This example searches 9 crystals that contain oxygen for a transverse speed of sound of 1.535 km/s, within 0.070 km/s. Using SevenNet 0.13.0 with SevenNet-l3i5, we calculate the candidates one by one. Earlier calculations already give the volume per atom of each candidate, as listed in the table below.

| candidate | volume per atom (Å³) |
|---|---|
| BaPbSO5 (Cm) | 17.8 |
| MgZnCdCuO4 (Pm) | 13.3 |
| NbAlO4 (P2_12_12) | 10.6 |
| Al4GaBi3O12 (R3) | 10.9 |
| SnO2 (P3_221) | 18.0 |
| BaSrTi2O6 (R3m) | 13.0 |
| ScRuBi2O6 (R3) | 13.4 |
| Mg2Zn3O5 (R3m) | 12.3 |
| Zn3CuO4 (Pm-3m) | 10.0 |

Since earlier results for crystals that contain oxygen show that a larger volume per atom mostly goes with a lower transverse speed of sound, we can use the volume per atom to guide the choice. We begin with NbAlO4. Its transverse speed of sound comes out as 4.296 km/s. This is above the target. A larger volume per atom should help. SnO2 has a volume per atom of 18.0 Å³, and its result is 1.225 km/s. Joining the last two results with a straight line points to a volume per atom near 17.3 Å³. The closest remaining candidate is BaPbSO5, at 17.8 Å³, which yields 1.537 km/s. Since the result lies within the tolerance of the target, this is the crystal we were searching for.